Finding a crystal with a target elastic constant C11 among crystals of space group P4/mmm that contain tin

We want to find which of 14 crystals of space group P4/mmm that contain tin has an elastic constant C11 of 125 GPa, within 3 GPa. We calculate the elastic constant C11 for one candidate at a time with PET-MAD-S 1.6 in UPET.

The table below lists the mean nearest-neighbour distance for each candidate, taken from earlier calculations.

```
candidate  mean nearest-neighbour distance (Å)
CsSnI2Br                                3.2555
Mg2SnPCl3                               2.7073
LaPt2Sn                                 3.0400
GeSnSeS                                 2.8648
HgSnTeS                                 2.8476
Sn2SN                                   2.6665
LaIn2Sn                                 3.3227
GeSnTeS                                 2.9430
LaSnPb2                                 3.4128
Sn2SbI                                  3.1836
ZnSnTeSe                                2.8895
CdSnTeS                                 2.8842
SnPbTeS                                 3.0875
Ba2ZrSnO6                               2.2458
```

Earlier results for crystals of space group P4/mmm that contain tin show that those with a larger mean nearest-neighbour distance mostly have a lower elastic constant C11. I use this to guide the choice. Our first calculation treats Ba2ZrSnO6 and gives an elastic constant C11 of 302 GPa. This is above the target, so we pick a crystal with a larger mean nearest-neighbour distance next: SnPbTeS, with a mean nearest-neighbour distance of 3.0875 Å. It gives 80 GPa. We fit a straight line to the last two results and obtain a mean nearest-neighbour distance of about 2.9169 Å for the target. The closest remaining candidate, GeSnTeS with 2.9430 Å, gives 88 GPa. With the result below the target, we turn to a smaller mean nearest-neighbour distance. The candidate Mg2SnPCl3 has a mean nearest-neighbour distance of 2.7073 Å and gives 111 GPa. A linear estimate from the last two results points to a mean nearest-neighbour distance of about 2.5638 Å. Sn2SN comes closest among those left, with 2.6665 Å, and gives 123 GPa. The result falls within the tolerance, so this is the crystal the search is after.